## Exercise: screening crystals of space group C2/m by minimum direct gap

Problem: among 11 crystals of space group C2/m, find one with a minimum direct gap within 0.200 eV of 5.330 eV. Method: G0W0@PBE, in VASP, calculating one candidate after another. These calculations start from structures that had already been relaxed with PBEsol. We already know the mean atomic mass of all candidates:

```
candidate,mean atomic mass (u)
Sr2PtTeO6,59.39
Al2O3,20.39
CaMg2Hg3O6,65.54
Si2GeSnO8,31.29
TaAlO4,45.32
Li4BrCl3,26.75
Zr2HfSiO8,43.08
BaSn2PbS4,88.77
HfSi3O8,32.56
Mg2As2O7,28.22
HfSi2GeO8,36.27
```

Among crystals of space group C2/m, a higher mean atomic mass mostly goes with a smaller minimum direct gap, according to earlier results. This helps us choose the next candidate.

A calculation for Zr2HfSiO8 comes first and yields 4.117 eV.

Since the value is too low, we look for a lower mean atomic mass. Mg2As2O7, at 28.22 u, gives 5.883 eV.

A straight line through the last two results puts the target at a mean atomic mass of about 32.87 u. Of the remaining crystals, HfSi3O8 comes nearest (32.56 u), and it gives 5.636 eV.

From a straight line through the last two results we estimate a mean atomic mass of 37.94 u. The nearest candidate left is HfSi2GeO8, with 36.27 u, giving 5.429 eV.

Since this crystal meets the target, the search is finished after four runs.